Which of the crystals that contain rhodium has the wanted density of states near the Fermi level

Target: a density of states near the Fermi level of 0.35 states/eV per atom, within 0.02 states/eV per atom. Candidates: 13 crystals that contain rhodium. Each is calculated in turn with r2SCAN+rVV10 in VASP 6.6.1. Geometries were not relaxed here. They were taken from a relaxation with r2SCAN. The mean atomic mass is known for all candidates and is given here.

```
candidate    structure  mean atomic mass (u)
AlRhRuMo          P4mm                  81.7
NbRh3       Cu3Au type                 100.4
TaAlRhRu          P4mm                 103.0
BaRh2Bi2        I4/mmm                 152.2
Rh3Pb2Se2         R-3m                 125.9
RhO2            rutile                  45.0
Al2CoRh         P4/mmm                  54.0
RhW               Pmma                 143.4
Al4CoPtRh2      P4/mmm                  71.0
BaRh2As2        I4/mmm                  98.6
NbRh6Mo          P-6m2                 100.8
RhRu5             C2/m                 101.4
NbAlRhRu          P4mm                  81.0
```

Among crystals that contain rhodium, those with a higher mean atomic mass mostly have a higher density of states near the Fermi level. The search uses this. NbRh6Mo is calculated first. It gives 0.69 states/eV per atom. This is too high. The next candidate is Al2CoRh, whose mean atomic mass is lower, at 54.0 u. It gives 0.25 states/eV per atom. Linear estimate: a mean atomic mass of about 64.6 u. Nearest remaining candidate: Al4CoPtRh2, with 71.0 u. Result: 0.34 states/eV per atom. This is the one that was looked for, with the target of 0.35 states/eV per atom met.